Which of 10 crystals that contain zinc has a mean nearest-neighbour distance of 2.516 Å, to within 0.010 Å? To answer this, candidates are calculated one after another with rev-vdW-DF2, using VASP 6.6.1.

For all candidates the mean atomic mass is available in advance. The values are as follows.

| candidate | structure | mean atomic mass (u) |
|---|---|---|
| ZnSnO2 | Cmc2_1 | 54 |
| MgZn2SnO4 | Cm | 42 |
| Zn2SeS | P3m1 | 60 |
| ZnSn7O8 | Cm | 64 |
| Zn3GeO4 | R3m | 42 |
| ZnCdO2 | P4/nmm | 52 |
| ZnSn3O4 | P4/mmm | 61 |
| ZnSnN2 | Pna2_1 | 53 |
| Zn2TeSe | R3m | 84 |
| ZnCuSn2O4 | P4mm | 54 |

The choice among the candidates draws on earlier results for crystals that contain zinc, in which those with a higher mean atomic mass mostly also have a larger mean nearest-neighbour distance. The search started from ZnSn3O4, for which the calculated mean nearest-neighbour distance is 2.170 Å. The result lies below the target. Accordingly, Zn2TeSe was selected, whose mean atomic mass of 84 u is higher. Its calculation yielded 2.517 Å. The search ends with Zn2TeSe, whose value of 2.517 Å satisfies the target of 2.516 Å. In total, two runs were required.